### Selecting a crystal with a target maximum zone-centre phonon frequency without LO shift from crystals of four elements

To identify a crystal with a maximum zone-centre phonon frequency without LO shift of 402 cm⁻¹ (tolerance 10 cm⁻¹) among 10 crystals of four elements, PET-MAD-S 1.6 calculations were run in UPET for one candidate at a time. Previously calculated values of the volume per atom for the candidates are summarised below.

```
candidate          volume per atom (Å³)
TaWMo4P6 (Pmm2)                  14.665
Na2ScAgF6 (Fm-3m)                16.139
In8SbAsP6 (Cm)                   27.065
Na2LiScF6 (Fm-3m)                12.306
SrHfCu2Sb4 (P4mm)                23.021
Ba3ZnP2S (P4/mmm)                33.381
Na2CdSiS4 (I-42m)                24.155
ZrTiNbN3 (Imm2)                  10.837
AlGaIn4P6 (Cm)                   23.819
Cu2GeSe2S (Imm2)                 20.487
```

Earlier results for crystals of four elements had shown a tendency for those with a larger volume per atom to have a lower maximum zone-centre phonon frequency without LO shift, and the search made use of this.

The search began with Na2ScAgF6, which gave 570 cm⁻¹. Since the value exceeded the target, the next candidate had a larger volume per atom. This was Na2CdSiS4 (24.155 Å³), which gave 519 cm⁻¹. The next candidate, Ba3ZnP2S, was chosen for its larger volume per atom of 33.381 Å³, because the previous value was too high. It gave 410 cm⁻¹. This crystal was therefore the one sought, and the search ended.